Aim: find the strain along [100] under uniaxial stress at which LaYSc2O6 (Cm) has a band gap of 3.435 eV, within 0.008 eV. Calculations with TPSS in Quantum ESPRESSO 7.5. Before these calculations, each structure was relaxed with r2SCAN. Available settings for the runs: 0, +0.75, +1.5 and +2.25 %. No other values can be run.

Starting at 0 %, the result is 3.413 eV. The starting setting was the end of the available range, and its value was too low. The search can move in one direction only. Next: +0.75 %, giving 3.452 eV. Search ended without a match. The results for 0 % and +0.75 %, which are neighbouring settings, lie on either side of 3.435 eV, both outside tolerance. +0.75 % is closest at 3.452 eV. Interpolated setting for the target: about +0.42 %.